Finding the strain along [100] under uniaxial stress at which WMoO6 (P4/n) reaches the wanted density

We look for the strain along [100] under uniaxial stress at which WMoO6 (P4/n) has a density of 5.611 g/cm³, within 0.009 g/cm³. All runs use PET-OMat-S in UPET 0.3.1. Runs are possible only at -2, -1, 0, +1 and +2 %.

We start at +2 % and obtain 5.430 g/cm³.

So far the result is too low, and stretching a crystal usually lowers its density. The search therefore moves to +1 %, giving 5.490 g/cm³.

A linear estimate from the last two runs puts the target near -1.0 %. We run at -1 %, the closest available setting, and get 5.570 g/cm³.

A straight line through the last two runs reaches the target at about -2.0 %. The nearest available setting, -2 %, gives 5.610 g/cm³.

The result meets the target of 5.611 g/cm³ within tolerance, and the search is complete.